**Finding the biaxial strain in the (001) plane that sets the volume per atom of W (bcc)**

Question: at which biaxial strain in the (001) plane does the volume per atom of W (bcc) reach 15.34 Å³, within 0.06 Å³? We answer this with PET-MAD-S 1.6 calculations in UPET. Runs can be done at -3, -1.5, 0, +1.5 and +3 % and nowhere else. Any answer has to come from one of these settings.

The first run, at 0 %, gives 15.94 Å³. The last result is too high. The relevant physics is that stretching a crystal usually gives it more volume. -3 % lies on the side this suggests. Its result is 15.32 Å³. That is close enough to 15.34 Å³. We stop after two runs.